**Selection of a crystal by Grüneisen parameter among crystals of space group I4_1/a that contain oxygen**

Target: a Grüneisen parameter of 1.605, within 0.020. Candidates: 12 crystals of space group I4_1/a that contain oxygen. Method: PBEsol in Quantum ESPRESSO 7.5, one candidate per run. Values of Debye temperature for each candidate, from earlier calculations, are listed below.

| candidate | elastic Debye temperature (K) |
|---|---|
| NaReO4 | 218.0 |
| SrMoO4 | 363.7 |
| ZrSiO4 | 715.7 |
| NaIO4 | 265.4 |
| CaMoO4 | 413.4 |
| BaMoO4 | 293.8 |
| SrWO4 | 307.1 |
| BaWO4 | 259.4 |
| ZrGeO4 | 593.6 |
| MoPbO4 | 267.3 |
| WPbO4 | 235.6 |
| HfGeO4 | 521.5 |

Among crystals of space group I4_1/a that contain oxygen, a higher Debye temperature has mostly been found together with a smaller Grüneisen parameter in earlier results. This trend is used to select candidates.

For HfGeO4, the first candidate, the calculated Grüneisen parameter is 1.044.

Since the value is below the target, NaReO4 is chosen next for its lower Debye temperature of 218.0 K. It yields 1.597.

This meets the target of 1.605, so the search ends with this crystal after two runs.